**Selecting from crystals that contain molybdenum by volume per atom**

The aim was to find, among 9 crystals that contain molybdenum, a crystal with a volume per atom of 9.54 Å³ within 0.40 Å³. Calculations used SevenNet-0 in SevenNet, one candidate after another.

The known mean atomic mass of every candidate is listed below.

| candidate | structure | mean atomic mass (u) |
|---|---|---|
| Nb3Pt2Mo3 | R32 | 119.59 |
| Cr2MoB12 | Immm | 21.98 |
| VMoN2 | P-6m2 | 43.73 |
| Mo6PbS8 | R-3 | 69.29 |
| ZrHfW3Mo | R3m | 152.86 |
| TiMoSi | P-62m | 57.30 |
| TiMo2SnSe8 | C2/m | 82.52 |
| ZrMoN2 | P-3m1 | 53.80 |
| WMo2N3 | P6_3/mmc | 69.63 |

Earlier results for crystals that contain molybdenum show that those with a higher mean atomic mass mostly have a larger volume per atom. We used this to guide the choice.

For TiMo2SnSe8, the first candidate, the volume per atom is 23.27 Å³.

The result exceeds the target. Cr2MoB12, with its lower mean atomic mass of 21.98 u, gives 7.84 Å³.

A straight line through the last two results puts the target at a mean atomic mass of about 28.65 u. Of the remaining candidates, VMoN2 comes nearest (43.73 u). It gives 9.46 Å³.

It is therefore the crystal we were looking for. The search took three runs.